# Matching a wanted linear thermal expansion coefficient at 300 K within crystals of space group P4/mmm that contain silicon

Which of these 9 crystals of space group P4/mmm that contain silicon has a linear thermal expansion coefficient at 300 K of 6.92 ×10⁻⁶/K, within 0.40 ×10⁻⁶/K? We calculate the linear thermal expansion coefficient at 300 K one candidate at a time with PET-OMAD-S in UPET.

The table shows the shear modulus of every candidate, taken from earlier calculations.

```
candidate  shear modulus (GPa)
Mg4SiPb                   30.6
CoRuSi2                   98.1
Mg4SiSn                   29.1
WMoSi4                   163.6
NbWSi4                   135.5
VWSi4                    152.7
Mg4SiGe                   38.7
CoNiSi4                   79.2
NiIrSi4                   52.4
```

The choice follows a trend seen for crystals of space group P4/mmm that contain silicon. Earlier results show that a higher shear modulus mostly comes with a smaller linear thermal expansion coefficient at 300 K.

First up is CoRuSi2, which gives 11.72 ×10⁻⁶/K.

Too high, which points to a higher shear modulus. VWSi4, at 152.7 GPa, gives 7.70 ×10⁻⁶/K.

From the last two results, a straight line gives a shear modulus of about 163.3 GPa. Closest among the rest is WMoSi4 at 163.6 GPa, which gives 7.17 ×10⁻⁶/K.

That is close enough to 6.92 ×10⁻⁶/K. This crystal is the answer, and the search took three runs.